Which strain along [11-20] under uniaxial stress gives ZrSiC2 (P3m1) a bulk modulus of 161.4 GPa, within 0.5 GPa? Each run is a PBEsol calculation in Quantum ESPRESSO 7.5. Runs are limited to -1.2, 0, +1.2 and +2.4 %.

Starting at 0 %, the result is 164.9 GPa. Above target. To find the direction, a second run at +2.4 %: 158.4 GPa.

A straight line through the last two runs reaches the target at about +1.3 %. Nearest available setting: +1.2 %, giving 161.7 GPa. This is within the tolerance, so the search ends.